We look for the biaxial strain in its plane at which Bi2TeSe2 (single layer) has an ionisation energy of 6.148 eV, within 0.008 eV, and run r2SCAN calculations in GPAW to find it. We relax the crystal structures with LDA before these calculations. We pick the answer from -1.6, -0.8, 0, +0.8 and +1.6 %, because those are the only settings we can run.

We start at 0 % and get 6.112 eV. This is too low, and one run does not show which way to go, so we try +0.8 % next. It gives 6.148 eV. We reach the target with +0.8 %, which gives 6.148 eV.